Screening crystals of space group P4/mmm for a target minimum direct gap

Calculations with FLEUR MaX-R8.1 at the revPBE level were carried out candidate by candidate to find which of 11 crystals of space group P4/mmm has a minimum direct gap of 5.9 eV within 0.1 eV. The crystal structures used in these calculations had previously been relaxed at the PBEsol level.

For every candidate, the mean atomic mass was available beforehand and is given below.

```
candidate	mean atomic mass (u)
ZrTiPb2O6	64.95
CsAgF2	69.69
ZrHfO4	55.62
Pb2SeS	131.36
Ba2TiSnO6	53.72
Sr2ZrSnO6	48.12
Al2GaInN4	36.82
Ba2ZrHfO6	64.04
Sr2TiSnO6	43.78
CsGeI2Br	107.85
NaLiCl2	25.21
```

For crystals of space group P4/mmm, earlier results indicate that the minimum direct gap is mostly smaller where the mean atomic mass is higher. We use this to guide the choice.

Calculated first, Sr2TiSnO6 has a minimum direct gap of 2.4 eV.

As the result is too low, NaLiCl2 was taken next because of its lower mean atomic mass, 25.21 u, and it gives 5.9 eV.

This crystal is therefore the one that was looked for, and the search ends after two runs.